Which of these 10 crystals of space group Pmm2 reaches a shear modulus of 14.61 GPa, to within 1.00 GPa? To find out, we run PBE calculations in GPAW, one crystal after another.

From earlier calculations, the mean nearest-neighbour distance of every candidate is already known:

```
candidate  mean nearest-neighbour distance (Å)
GaInSbAs                                  2.62
AlInSbP                                   2.55
CdHgSeS                                   2.61
CaCdSeS                                   2.65
AlInAsP                                   2.48
Cd4Te2SeS                                 2.68
Al4As3P                                   2.44
AlGaSbP                                   2.49
CaMgAsI                                   2.76
MgCdSeS                                   2.53
```

In earlier results for crystals of space group Pmm2, the shear modulus was mostly lower where the mean nearest-neighbour distance was larger. We use that to pick the next candidate. Our first calculation is for MgCdSeS, with a result of 16.98 GPa. That is too high, so we move to a crystal with a larger mean nearest-neighbour distance: AlInSbP, at 2.55 Å. It gives 29.51 GPa. For AlInSbP, the value went the wrong way despite the rule of thumb. The mean nearest-neighbour distance does not tell the whole story. We need to come down, so we try Cd4Te2SeS, whose mean nearest-neighbour distance of 2.68 Å is larger. The calculation gives 14.71 GPa. That matches 14.61 GPa within the tolerance, so this crystal is the one, found after three runs.